### A crystal with a specified elastic constant C33 from among crystals that contain lutetium

We sought which of 11 crystals that contain lutetium has an elastic constant C33 of 290.98 GPa, within 10.00 GPa, calculating the elastic constant C33 one candidate at a time with MACE-MPA-0 in MACE. The following table collects the volumes per atom of the candidates, which are known from earlier calculations.

| candidate | structure | volume per atom (Å³) |
|---|---|---|
| GdLuO3 | P3m1 | 13.55 |
| Lu2CuO4 | I4/mmm | 11.89 |
| LaLuCu2Te2O2 | P4mm | 19.59 |
| LaLuBiP | R3m | 28.36 |
| LuYCu6 | R-3m | 16.97 |
| Lu2BiSb | R-3m | 29.00 |
| LuScAl2O6 | P4/mmm | 9.70 |
| LuAl5 | P6/mmm | 18.92 |
| LuYBiSb | R3m | 30.03 |
| LuTaSi2O8 | I-4m2 | 11.07 |
| LuScAl2O6 | P-3m1 | 10.97 |

Earlier results for crystals that contain lutetium show that those with a larger volume per atom mostly have a lower elastic constant C33. This guides the choice among the candidates.

1. The search starts with LuAl5, which yields an elastic constant C33 of 132.71 GPa.
2. Since the result falls short of the target, we moved to a smaller volume per atom and calculated LuScAl2O6 (P4/mmm) (9.70 Å³), obtaining 408.37 GPa.
3. On a linear estimate, the target should be met at a volume per atom near 13.63 Å³. GdLuO3, with a volume per atom of 13.55 Å³, is the nearest of the remaining crystals and gives 187.12 GPa.
4. A linear estimate from the last two results places the target near a volume per atom of 11.74 Å³. The closest remaining candidate is Lu2CuO4, with 11.89 Å³. It gives 284.74 GPa.

This matches the target of 290.98 GPa within the tolerance, so this crystal is the one in question.